Finding the pressure for a target minimum direct gap in Zn4TeS3 (Cm)

We look for the pressure at which Zn4TeS3 (Cm) has a minimum direct gap of 0.952 eV. A deviation of up to 0.010 eV is accepted. The calculations use PBE in Quantum ESPRESSO. The available settings are limited to 0, 2, 4, 6 and 8 GPa.

We begin with a run at 0 GPa. This gives 0.803 eV. The first run was made at a setting at one end of the range, and its value was too low, so only settings on one side remain. The next run therefore uses 2 GPa, which gives 0.878 eV. A straight line through the two latest runs suggests about 4.0 GPa. The run is made at 4 GPa, the closest available setting. It gives 0.945 eV. That meets the target of 0.952 eV. No further runs are needed.